### Finding the share of S replaced by Se at which TaMo2SnS8 (P-6m2) reaches a target formation energy

For TaMo2SnS8 (P-6m2), the aim is to find the share of S replaced by Se at which the formation energy comes to -0.5660 eV/atom, within 0.0100 eV/atom, using PBE+D3(BJ) calculations in GPAW. Only the settings 0, 37.5, 50, 75 and 100 % were available for the runs.

At 50 %, the first run yields -0.6483 eV/atom. One run does not reveal in which direction a higher value lies, so a second run is made at 100 %. The result is -0.5050 eV/atom. Drawing a straight line through the last two results puts the target at about 79 %, so the next run is at 75 %, the nearest setting available. It gives -0.5662 eV/atom. This is within the tolerance, so the search ends here.